Searching films that contain indium for a given ionisation energy

We seek, among 10 films that contain indium, one with an ionisation energy of 4.874 eV (tolerance 0.030 eV). Candidates are calculated one by one with r2SCAN in the unnamed code. All structures were first relaxed using PBE. The following table lists the band gap for each candidate, taken from earlier calculations.

| candidate | crystal structure | film | band gap (eV) |
|---|---|---|---|
| AlGaInBSb4(010) | Cm | 10.7 Å | 0.74 |
| Ga5InAs3P3(10-10) | P31m | 12.0 Å | 1.53 |
| In2SbP(11-20) | P3m1 | 13.3 Å | 0.73 |
| GaInSe3(11-20) | R3c | 3.4 Å | 0.82 |
| InCuSe2(110) | I-42d | 8.3 Å | 0.79 |
| GaIn2As2N(100) | Imm2 | 3.9 Å | 1.79 |
| In5AsP4(100) | Imm2 | 8.5 Å | 1.44 |
| In4P3N(11-20) | R3m | 6.1 Å | 0.83 |
| GaInN2(11-20) | R3m | 8.5 Å | 0.83 |
| AlGa2In2As5(11-20) | R3m | 4.2 Å | 1.94 |

Among films that contain indium, a larger band gap has mostly gone with a higher ionisation energy in earlier results, and we use this to choose.

We begin with GaInSe3(11-20), which gives 6.263 eV. Too high, so In2SbP(11-20) is tried next, with its smaller band gap of 0.73 eV. Result: 4.879 eV. We have found the crystal matching 4.874 eV, after two runs.